Target: a volume per atom of 12.9 Å³, within 0.7 Å³. Candidates: 14 crystals that contain germanium. Method: PBEsol in the unnamed plane-wave code, one candidate per run.

The known mean atomic masses of the candidates are as follows.

| candidate | mean atomic mass (u) |
|---|---|
| ZrMoGe2 (R-3m) | 83.1 |
| YGe (Cmcm) | 80.8 |
| Ni2PtRuGe4 (Pm) | 88.0 |
| Mg2SiGeN4 (P2_1) | 25.7 |
| HfSiGeSnO8 (Imm2) | 43.8 |
| Ge3SnTe4 (R3m) | 105.9 |
| CoNi2PdSi2Ge2 (Pm) | 60.5 |
| Cu4GeTe5 (R-3m) | 96.5 |
| NiGe (CsCl type) | 65.7 |
| GeSn2Te3 (P-3m1) | 115.5 |
| V6GeSn (Pm-3) | 62.1 |
| Si12Ge3Sn (Cm) | 42.1 |
| Si5Ge6Pb (C2) | 65.3 |
| TiSiGeSnO8 (P1) | 32.9 |

This trend holds for crystals that contain germanium in earlier results: a higher mean atomic mass mostly means a larger volume per atom. It guides the next choice.

For Ni2PtRuGe4, the first candidate, the volume per atom is 14.5 Å³.

This is too high, so a crystal with a lower mean atomic mass is next: YGe, with 80.8 u. It gives 22.0 Å³.

Against expectation, YGe moved the result away from the target. Mean atomic mass is only part of the picture. The search continues. Since the value is too high, we try HfSiGeSnO8. Its mean atomic mass of 43.8 u is lower. The result is 10.5 Å³.

A straight line through the last two results puts the target at a mean atomic mass of about 51.5 u. Of the remaining candidates, CoNi2PdSi2Ge2 comes nearest, at 60.5 u. It gives 13.1 Å³.

This crystal is the one sought, and the search stops.